**Matching a required work function within a set of films that contain zinc**

From 11 films that contain zinc, a crystal is to be identified whose work function is 4.99 eV, within 0.03 eV. The work function is obtained one candidate at a time from PBE calculations in GPAW 26.7.0. Earlier calculations provide the mean nearest-neighbour distance for every candidate, as shown below.

| candidate | crystal structure | film | mean nearest-neighbour distance (Å) |
|---|---|---|---|
| BaZn2(001) | Imma | 10.2 Å | 2.8562 |
| ZnNi(110) | P4/mmm | 7.7 Å | 2.4861 |
| YZn2Cu3(110) | – | 7 Å, Zn at the surface | 2.7053 |
| Mg2Zn(001) | – | 10 Å, Mg at the surface | 2.9282 |
| MnZn2Cu(110) | P4/mmm | 7.7 Å | 2.5847 |
| ScZnAlPd(110) | F-43m | 9.0 Å | 2.6742 |
| Zn3Ge(100) | I4/mmm | 4.0 Å | 2.7661 |
| Li3Zn2Al5(110) | – | 11 Å, Zn at the surface | 2.7251 |
| ZrHfZn2(110) | P4mm | 8.7 Å | 2.7774 |
| ZnO(110) | rock salt | 7.7 Å | 2.0818 |
| ZnGa4PtSi4(010) | – | 12 Å, Si at the surface | 2.4667 |

The choice is guided by earlier results for films that contain zinc: where the mean nearest-neighbour distance is larger, the work function mostly takes a smaller value. Starting with MnZn2Cu(110), the calculated work function is 4.31 eV. To raise the result, the search moves to a smaller mean nearest-neighbour distance: ZnNi(110), with 2.4861 Å, gives 4.47 eV. The last two results, joined by a straight line, point to a mean nearest-neighbour distance of about 2.1656 Å. The nearest candidate left is ZnO(110) (2.0818 Å), which gives 5.00 eV. This crystal is therefore the one sought, and the search ends.